### Finding a crystal with a wanted minimum optical phonon frequency among crystals of two elements

Using r2SCAN in VASP, I calculated the minimum optical phonon frequency for one candidate at a time, to find which of 13 crystals of two elements reaches 149 cm⁻¹ within 4 cm⁻¹. The table below lists the volume per atom of each candidate, as known from earlier calculations.

```
candidate	structure	volume per atom (Å³)
GaFe3	Cu3Au type	12.1
ZrO2	Pbcn	12.5
PtTe	P4_2/mmc	26.5
Cu3Ir	Fm-3m	12.4
KN3	R-3m	20.3
CaPb3	Cu3Au type	29.8
CaBi3	Cu3Au type	30.8
NbAs	I4_1md	17.6
TiAu2	I4/mmm	16.9
Zr2Rh	I4/mcm	19.9
Si7Pb	Amm2	22.1
SiSn2	P3m1	29.8
Rb2S	antifluorite	39.2
```

In earlier results for crystals of two elements, the volumes per atom and minimum optical phonon frequencies mostly move in opposite directions, a larger volume per atom going with a lower minimum optical phonon frequency. I used this when choosing among the candidates.

1. The first candidate was Rb2S, for which the minimum optical phonon frequency came out as 82 cm⁻¹.
2. This value is too low. A smaller volume per atom was called for, so I chose SiSn2, at 29.8 Å³, which gave 39 cm⁻¹.
3. With SiSn2 the result moved the wrong way, contrary to expectation from the volume per atom. Other factors evidently play a part, and I carried on with the search. To bring the value up, the next crystal needed a smaller volume per atom. I took GaFe3, with 12.1 Å³, and the result was 202 cm⁻¹.
4. A straight line through the last two results puts the target at a volume per atom of about 17.9 Å³. Of the candidates left, NbAs comes nearest, at 17.6 Å³, and it gave 148 cm⁻¹.

This is the crystal sought. The search took four runs in total.